Finding the biaxial strain in its plane that gives TaS2 (single layer) a chosen maximum zone-centre phonon frequency without LO shift

At which biaxial strain in its plane does the maximum zone-centre phonon frequency without LO shift of TaS2 (single layer) reach 389.9 cm⁻¹, to within 0.5 cm⁻¹? Calculations with PBE in VASP 6.6.1 are used to find out. Runs are possible at -2, -1, 0, +1 and +2 % and at no other settings.

We begin at 0 %, which gives 385.0 cm⁻¹. This is below the target. With only one result, the direction is not yet known, so a second run at +1 % is needed. It yields 382.6 cm⁻¹. From the last two runs, a linear estimate places the target near -2.0 %. The run at -2 %, the nearest available, yields 390.2 cm⁻¹. This is within the tolerance of the target, and the search is complete.